## Matching a target minimum direct gap within crystals that contain phosphorus

We search 11 crystals that contain phosphorus for one with a minimum direct gap of 0.67 eV, within 0.06 eV, and calculate the minimum direct gap with SCAN in VASP for one candidate at a time. These calculations start from structures that we relax beforehand with PBEsol. For every candidate, the mean atomic mass is known in advance. The table lists it.

```
candidate	structure	mean atomic mass (u)
Al3GaP4	P-43m	34.3
GaP	wurtzite	50.3
Rb2Ti2Ag2PN3	Fmm2	55.5
Ga5InP6	P3m1	54.1
Al3PN2	Cmc2_1	23.3
Rb2Ti2Au2PN3	Fmm2	73.4
Rb2Ti2Cu2PN3	Fmm2	46.7
Al3GaAsP3	R3m	39.8
AgPO3	R3m	37.4
AlIn3As2P2	Cm	72.9
Al3P2N	Cmc2_1	26.2
```

The search relies on earlier results for crystals that contain phosphorus, in which a higher mean atomic mass mostly comes with a smaller minimum direct gap. The first candidate is Rb2Ti2Cu2PN3, and its minimum direct gap comes out at 1.09 eV. We are above the target and move to a higher mean atomic mass: Rb2Ti2Ag2PN3, at 55.5 u, yields 0.70 eV. This is the crystal in question, and the search ends after two runs.